Tuning the minimum direct gap of GaCuS2 (I-42d) through the biaxial strain in the (001) plane

To find the biaxial strain in the (001) plane at which GaCuS2 (I-42d) attains a minimum direct gap of 1.807 eV, within 0.007 eV, we performed a series of evGW0@PBEsol calculations with VASP 6.6.1. All calculations were performed on structures that had previously been relaxed with HSE06. Since runs are possible only at -1.5, -0.75, 0, +0.75 and +1.5 %, the answer is restricted to these values.

Starting at 0 %, we obtain 1.884 eV.

The result lies above the target. Because one run alone does not indicate the direction of change, we carried out a second calculation at +0.75 %, which yields 1.854 eV.

The straight line defined by the last two results crosses the target at approximately +1.93 %, so the next run was made at +1.5 %, the nearest available setting. It yields 1.803 eV.

The result is thus within the tolerance, and the search concluded after three runs in total.